The task is to find the biaxial strain in the (0001) plane at which AlGaSbAs (R3m) has a volume per atom of 26.705 Å³, allowing a deviation of 0.050 Å³. To do so, we perform calculations with PBE in VASP 6.6.1. The calculations can be carried out only at the following settings: -0.8, 0, +0.8 and +1.6 %.

We begin at 0 % and obtain 27.023 Å³. The value so far is too high. We know that stretching a crystal usually gives it more volume, so the next setting to try is -0.8 %. It gives 26.696 Å³. With 26.696 Å³ at -0.8 %, the target has been met. We needed two runs altogether.